Aim: among 9 crystals of space group Amm2, find one with an effective electron mass of 0.61 mₑ, within 0.02 mₑ. Candidates are calculated one by one with r2SCAN in VASP.

Candidates and their band gap from prior calculations:

| candidate | band gap (eV) |
|---|---|
| MgSiP2O8 | 4.4 |
| BaCaTi2O6 | 2.5 |
| Sc6Al3GaN10 | 0.7 |
| Na2AlGaF8 | 6.7 |
| K3Ta2NbB2O12 | 2.9 |
| Hf4ZnCdO10 | 4.1 |
| Ba3SrHf2O8 | 4.1 |
| TaTlF8 | 2.2 |
| ZnCdGe4O10 | 2.0 |

Guide for the search: in crystals of space group Amm2, earlier results pair a larger band gap mostly with a larger effective electron mass.

The first candidate, TaTlF8, gives 0.47 mₑ. A larger band gap should raise the result. Candidate Hf4ZnCdO10 (4.1 eV) gives 0.50 mₑ. Being below the target, this result points to a crystal with a larger band gap. MgSiP2O8, whose band gap is 4.4 eV, gives 0.49 mₑ. Against the rule of thumb, MgSiP2O8 lands further from the target. The band gap alone does not decide the result. Since the value is below the target, Na2AlGaF8 follows, with its larger band gap of 6.7 eV. It gives 0.62 mₑ. The target was 0.61 mₑ, and this crystal meets it. Search stopped after four runs.